On the choice of strain along [0001] under uniaxial stress for a specified volume per atom in CdSnAsP (R3m)

For CdSnAsP (R3m), the strain along [0001] under uniaxial stress is sought at which the volume per atom equals 27.96 Å³ within a tolerance of 0.02 Å³. The calculations use PET-OMat-S in UPET. At settings other than -2.4, -1.6, -0.8 and 0 %, no runs could be done.

The first run, at 0 %, gives 28.27 Å³.

The current result is too high, and stretching a crystal usually gives it more volume. This fixes the side on which the next setting is chosen. At −1.6 % the calculation gives 28.06 Å³.

A straight line through the last two runs reaches the target at about −2.36 %. The nearest available setting is −2.4 %, which gives 27.95 Å³.

The result therefore agrees with the target of 27.96 Å³ within the tolerance, and no further run is needed.